This search covers 11 crystals that contain tin. We seek a formation energy of -1.9881 eV/atom within 0.0700 eV/atom. Each candidate is calculated in turn with r2SCAN in the unnamed plane-wave code.

The table lists the mean nearest-neighbour distance of each candidate, taken from earlier calculations.

| candidate | structure | mean nearest-neighbour distance (Å) |
|---|---|---|
| HfSn3S8 | R-3m | 2.57 |
| Ni3Sn | Fm-3m | 2.54 |
| Pd5Sn | R32 | 2.79 |
| WSnO5 | Pm | 1.88 |
| ZrGe2SnO6 | Fm-3m | 2.19 |
| GaCu4Ag2Sn | Amm2 | 2.60 |
| SnPb5O8 | P4_22_12 | 2.14 |
| Pd2SnBi | P-6m2 | 2.78 |
| Si12Sn3C | I-4m2 | 2.28 |
| CuAg2Sn | Pmn2_1 | 2.83 |
| Si9Ge2Sn | Cm | 2.38 |

Earlier results for crystals that contain tin show that a larger mean nearest-neighbour distance mostly goes with a higher formation energy. This guides the choice.

1. First, Ni3Sn: the formation energy is -0.0793 eV/atom.
2. Since the value is too high, we try SnPb5O8. Its mean nearest-neighbour distance of 2.14 Å is smaller. The result is -1.3548 eV/atom.
3. A straight line gives about 1.94 Å for the mean nearest-neighbour distance. Among the remaining crystals, WSnO5 (1.88 Å) is nearest. The result is -1.9426 eV/atom.

The target is met by WSnO5, at -1.9426 eV/atom. In total, we made three runs.